## The maximum zone-centre phonon frequency without LO shift of crystals of space group Pm: a targeted search

The question is which of 14 crystals of space group Pm has a maximum zone-centre phonon frequency without LO shift of 432.88 cm⁻¹, within 9.00 cm⁻¹. We calculate the maximum zone-centre phonon frequency without LO shift for one candidate at a time, with PET-MAD-S 1.6+D3(BJ) in UPET 0.3.1. The following table gives, for each candidate, the mean nearest-neighbour distance as found in earlier calculations.

```
candidate    mean nearest-neighbour distance (Å)
InSb3Te4Se2                                2.883
Ga6SbAsP4                                  2.375
BiSb3Te2Se4                                2.835
Bi2Sb2Te3S3                                2.798
Li2Mo6P3Cl3                                2.512
Bi4Se3SI4                                  2.868
W2Mo2Te5S3                                 2.532
MgZn2CdTe4                                 2.669
PtSnSe2S2                                  2.474
Y3Sc2InN6                                  2.299
Zr3SnSe6S2                                 2.625
Mo4Te2Se3S3                                2.487
TaGaAs2Br2                                 2.562
Al4AsP3                                    2.371
```

For crystals of space group Pm, earlier results indicate that the maximum zone-centre phonon frequency without LO shift is mostly lower when the mean nearest-neighbour distance is larger. The next candidate is chosen with this in mind.

We start with InSb3Te4Se2 and obtain a maximum zone-centre phonon frequency without LO shift of 186.89 cm⁻¹. Too low. The next candidate should have a smaller mean nearest-neighbour distance, so we take PtSnSe2S2, whose mean nearest-neighbour distance is 2.474 Å. Result: 311.21 cm⁻¹. The result is below the target. We therefore choose a candidate with a smaller mean nearest-neighbour distance, namely Y3Sc2InN6 (2.299 Å), and obtain 627.33 cm⁻¹. A straight line through the last two results puts the target at a mean nearest-neighbour distance of about 2.407 Å. Of the remaining candidates, Ga6SbAsP4 (2.375 Å) comes nearest. It gives 372.07 cm⁻¹. A straight line through the two latest points gives a mean nearest-neighbour distance of about 2.357 Å. The nearest candidate left is Al4AsP3 (2.371 Å), which gives 437.14 cm⁻¹. Hence this crystal is the one we set out to find, and the search ends.